The aim here is to find the pressure at which InAs (wurtzite) has a lattice parameter a of 4.25 Å to within 0.01 Å. We address this with GFN1-xTB in tblite 0.8.0. Runs are available at 0, 1, 2 and 3 GPa and at no other settings.

The first run, at 0 GPa, gives 4.28 Å. The value so far is too high. Since pressure usually shortens the lattice parameters, the next run moved to 2 GPa, which gave 4.23 Å.

A straight line through the last two runs reaches the target at about 1.2 GPa. The nearest available setting is 1 GPa, which gives 4.26 Å. That result lies within the tolerance, and no further runs were needed. The search took three runs in total.

We list the complete sequence of runs below, from first to last.

```
pressure (GPa)  a (Å)
0                4.28
2                4.23
1                4.26
```